We want to find the strain along [11-20] under uniaxial stress at which Si3N4 (P6_3/m) has a band gap of 4.918 eV, give or take 0.006 eV. To do so, we run calculations with MS1 in VASP. Only the following settings can be computed: -2.25, -1.5, -0.75 and 0 %.

The search opens at 0 %, with a result of 4.999 eV. The first run already used a setting at one end of the available range, and its result came out too high. That leaves only settings on one side to try, so the next run uses -1.5 %. It gives 4.918 eV. The target of 4.918 eV has now been reached closely enough, and the search finishes after two runs.